Here we search for the pressure that gives Li2TaNbO6 (Fm-3m) a band gap of 2.54 eV, to within 0.01 eV. The calculations are done with r2SCAN, using VASP. We cannot choose any setting we like here. The only ones we can run are 0, 2.5, 5, 7.5 and 10 GPa.

The first run, at 0 GPa, gives 2.42 eV. With 5 GPa, the next run gives 2.48 eV. We chose this setting because the first run, made at one end of the range, gave a value that was too low, which leaves only the settings on one side. If we draw a straight line through the last two results, it meets the target at roughly 10.0 GPa. We take the closest available setting, 10 GPa, and get 2.54 eV. That result lies within the tolerance, and we can stop here. The search took three runs.

The table below lists every run described above, in the order in which it was made.

```
pressure (GPa)  band gap (eV)
0                        2.42
5                        2.48
10                       2.54
```